The target is a maximum zone-centre phonon frequency without LO shift of 448 cm⁻¹, within 10 cm⁻¹. The candidates are 15 crystals that contain nickel. Each run uses PET-OMat-S in UPET on one candidate.

For every candidate, the mean atomic mass is already known. It is given in the table below.

```
candidate   structure  mean atomic mass (u)
NiCuIr           Fmm2                   105
CdNiGe8          C222                    75
Mn3Ni5          Im-3m                    57
MnFe2Ni9        P-3m1                    58
AlNi2Cu          Pmm2                    52
In2Ni3Bi2        C2/m                   118
Ni4BC            I422                    43
Al4Ni3Ru       P4/mmm                    48
Y2Ni2Ge          Immm                    74
Co6Ni5Rh         P3m1                    62
Mn4Ga5Ni       P4/mmm                    63
In4Ni          I4/mmm                   104
Al3Ni4Sn        Im-3m                    54
Ni3Ag           Fm-3m                    71
MnFeNi3Pd3      P-4m2                    76
```

The choice of candidates is guided by earlier results. For crystals that contain nickel, those with a higher mean atomic mass mostly have a lower maximum zone-centre phonon frequency without LO shift. MnFeNi3Pd3 is calculated first. It gives 251 cm⁻¹. The value is below the target. The next candidate should have a lower mean atomic mass. Ni4BC has 43 u, and it gives 487 cm⁻¹. The straight line through the last two results points to a mean atomic mass of about 48 u. The next candidate is Al4Ni3Ru, at 48 u. Its value is 418 cm⁻¹. The mean atomic mass of the wanted crystal is expected between 43 u and 48 u. This follows from the results so far and the rule used in the search. No untried candidate falls between these values. The search closes after three runs. The nearest result is that of Al4Ni3Ru, at 418 cm⁻¹.